For PdS (P4_2/m), we searched for the pressure yielding a density of 6.57 g/cm³ within 0.03 g/cm³, with each run calculated at the PBE level in CP2K. Runs can be carried out only at 0, 3, 6 and 12 GPa, with no intermediate settings.

A first calculation at 12 GPa gives a value of 7.00 g/cm³.

It is known that pressure raises the density. As the value reached so far is too high, the search moves to the side this points to, where 3 GPa gives 6.58 g/cm³. The target is met at 3 GPa, where we obtain 6.58 g/cm³, after a total of two runs.